# Searching crystals that contain oxygen for a target maximum zone-centre phonon frequency without LO shift

Among 11 crystals that contain oxygen, one with a maximum zone-centre phonon frequency without LO shift of 1093 cm⁻¹ to within 20 cm⁻¹ is sought. Each candidate in turn is calculated with PBE in Quantum ESPRESSO 7.5.

From earlier calculations, the mean nearest-neighbour distances of the candidates are as follows.

```
candidate,structure,mean nearest-neighbour distance (Å)
SiO2,I-42d,1.6268
CdCO3,R-3c,1.5054
Zn2SiO4,I4/mmm,1.8173
SnSiO4,I4_1/amd,1.7232
BaMnO3,P6_3/mmc,2.1104
Ba2LaNbO6,Fm-3m,2.2616
SnCO4,I-4,1.5004
NaLaTi2O6,P4/mmm,2.0963
BaPbO2,P4/mmm,2.6953
LaBO3,P2_1/m,1.5871
LiNbO3,R3m,1.8988
```

The choice of candidates rests on earlier results for crystals that contain oxygen: in these, a larger mean nearest-neighbour distance usually comes with a lower maximum zone-centre phonon frequency without LO shift. The search starts with BaMnO3, which gives 641 cm⁻¹. Too low a result calls for a smaller mean nearest-neighbour distance. The choice falls on LaBO3, whose mean nearest-neighbour distance is 1.5871 Å, and it gives 1235 cm⁻¹. A straight line through the last two results suggests a mean nearest-neighbour distance near 1.7122 Å. SnSiO4, at 1.7232 Å, is the nearest remaining candidate and yields 952 cm⁻¹. A straight line through the last two results puts the target at a mean nearest-neighbour distance of about 1.6554 Å. Among the crystals left, SiO2 comes nearest, with 1.6268 Å, and it gives 1095 cm⁻¹. The result agrees with 1093 cm⁻¹ within the tolerance, which identifies this crystal as the one sought.